# Screening crystals of space group P4mm that contain palladium for a chosen elastic constant C11

The task is to find which of 12 crystals of space group P4mm that contain palladium has an elastic constant C11 of 218.41 GPa, within 7.00 GPa. The elastic constant C11 is calculated one candidate at a time with PET-OMat-S in UPET.

From earlier calculations, the formation energy of each candidate is already known:

| candidate | formation energy (eV/atom) |
|---|---|
| Ti2ZnPd | -0.4168 |
| Ba2Pd4Bi3P | -0.5584 |
| Mn3CoNiPd | -0.0911 |
| Ba2Pd4As3P | -0.7571 |
| Ba2Pd4Sb3P | -0.7051 |
| FePdRh2 | 0.0040 |
| MnFe2Pd5Pt2 | -0.1145 |
| NiPdSiGe | -0.3256 |
| Al3CuPd3Pt | -0.7529 |
| MnFe3Pd2Pt2 | -0.1709 |
| MnFe2Ni8Pd | -0.0887 |
| TiCoCuPd | -0.3239 |

Earlier results for crystals of space group P4mm that contain palladium show that those with a higher formation energy mostly have a higher elastic constant C11. That gives a sensible way to choose which candidate to try.

I started with Ba2Pd4Bi3P, which gives 92.70 GPa.

That is too low, so the next candidate should have a higher formation energy: MnFe2Ni8Pd, with a formation energy of -0.0887 eV/atom. It gives 214.41 GPa.

This crystal is the answer, since its result is within the tolerance of the target.